## Determination of the pressure that sets the mean nearest-neighbour distance of LiH (rock salt)

This section determines the pressure for which LiH (rock salt) has a mean nearest-neighbour distance of 1.77 Å, with a tolerance of 0.01 Å. The calculations were done with Quantum ESPRESSO 7.5 at the LDA level. Only the settings 0, 5, 10 and 20 GPa can be run.

At 0 GPa, the calculated value is 1.96 Å. Pressure usually brings the atoms closer together, and the value so far is too high. The next run accordingly uses 5 GPa and yields 1.89 Å. A straight line through the last two runs reaches the target at about 13.6 GPa. The nearest available setting is 10 GPa, which gives 1.84 Å. A linear estimate from the last two points puts the target near 17.0 GPa. The run at 20 GPa, the closest available setting, gives 1.77 Å. The result is within the tolerance, so no further runs are needed. Total: four runs.